Target: transverse speed of sound of Ac (fcc) equal to 0.96 km/s, tolerance 0.03 km/s. Variable: share of Ac replaced by La. Method: PET-OMat-S. Program: UPET 0.3.1. Runs are available only at the following settings: 0, 25, 50, 75 and 100 %.

The initial calculation at 25 % yields 1.02 km/s. Since the value exceeds the target and a single point gives no slope, a run at 75 % follows. Result: 1.22 km/s. Assuming a linear dependence between the last two runs gives 10 %. The closest setting available, 0 %, yields 0.86 km/s. Result of the search: no suitable setting. The target value 0.96 km/s lies between the results for the neighbouring settings 0 % and 25 %. Of these, 25 % is closer, at 1.02 km/s. Interpolating linearly between them places the target near 16 %.